### Screening crystals that contain indium for a target band gap

This search covers 11 crystals that contain indium. We seek a band gap of 3.3 eV within 0.1 eV. Each candidate is calculated in turn with PBEsol in CP2K 2026.2. Structural relaxation was done separately, with PBE.

The table lists the mean atomic mass of each candidate, which is already known.

```
candidate          mean atomic mass (u)
InAgIr4O8 (F-43m)                 79.97
InHg3 (Pmmn)                     179.15
In2Pt10CS (Pmmm)                 158.89
NbInO4 (Pban)                     45.29
InAgO (Cmme)                      79.56
In2AsP (C2)                       83.88
Sc2Hf2InN5 (R-3m)                 63.17
ScInSi2O7 (C2)                    29.81
ScAl2InN4 (Ama2)                  33.72
Al3In3As2P4 (Cm)                  58.26
LiInTe2 (I-42d)                   94.24
```

In earlier results for crystals that contain indium, a smaller band gap mostly comes with a higher mean atomic mass. Candidates are chosen with this in mind.

A first calculation, for ScAl2InN4, gives 2.1 eV. Below the target, the search moves to a lower mean atomic mass and takes ScInSi2O7 (29.81 u). This gives 3.3 eV. This is the crystal sought. In total, two runs were made.